The target was an electron affinity of 3.774 eV, within 0.020 eV, among 9 films that contain tellurium. Each candidate was calculated separately with WC in PySCF. The crystal structures had been relaxed beforehand with PBEsol.

The band gap of each candidate was known from earlier calculations and is listed in the table below.

```
candidate,crystal structure,film,band gap (eV)
Pb2TeS(11-20),R-3m,8.7 Å,1.01
Ge5Te2Se2S(11-20),R3m,4.0 Å,0.79
Rh4SbAs3Te4(001),–,"12 Å, Sb at the surface",0.21
PbTe(001),rock salt,19.3 Å,0.81
AlCuTe2(110),I-42d,8.5 Å,0.78
SnTe(001),rock salt,9.4 Å,0.22
GeSnTeSe(11-20),R3m,8.4 Å,0.59
Pb5TeSe4(110),C2/m,8.2 Å,0.87
CdPbTe2(11-20),R-3m,8.8 Å,0.47
```

Among films that contain tellurium, a larger band gap had mostly gone with a smaller electron affinity in earlier results, and the candidates were chosen accordingly.

Pb2TeS(11-20) was calculated first and gave 3.622 eV.

Since the value was below the target, the search moved to a smaller band gap with Pb5TeSe4(110), at 0.87 eV, which gave 3.766 eV.

This crystal met the tolerance, and the search stopped after two runs.